### Ti2N2O (Cmc2_1): thickness of a film with (110) faces required for a target band gap

We seek the thickness of a film with (110) faces at which the band gap of Ti2N2O (Cmc2_1) reaches 2.062 eV within 0.010 eV, using calculations with PBE in CP2K 2026.2. Prior to these calculations, the structures were relaxed with PBEsol. The accessible settings are limited to 5.1, 10.3, 15.4 and 20.5 Å.

The first run, at 5.1 Å, gives 2.248 eV.

With the first run at an end of the range and its value too high, the remaining candidates all lie on one side. 15.4 Å comes next and yields 2.056 eV.

This is within tolerance of the target, and the search ends.